Finding the strain along [11-20] under uniaxial stress that gives Ti3V2CN4 (R-3m) a chosen transverse strain

This section looks for the strain along [11-20] under uniaxial stress that gives Ti3V2CN4 (R-3m) a transverse strain of -0.8 %, allowing a tolerance of 0.1 %. The calculations were carried out with GFN1-xTB in tblite 0.8.0. Because the available runs cover just -2.4, -1.2, +1.2 and +2.4 %, the question can only be answered to the resolution of these settings.

At -1.2 %, the first calculation gives 0.4 %.

It is known that a crystal that is stretched in one direction usually shrinks across it. As the result up to this point was too high, this pointed towards +1.2 %, which gave -0.4 %.

The last two runs, joined by a straight line, point to about +2.4 %. At +2.4 %, the closest setting to that, the value is -0.7 %.

This lies close enough to the target of -0.8 %, and the search was therefore stopped after three runs.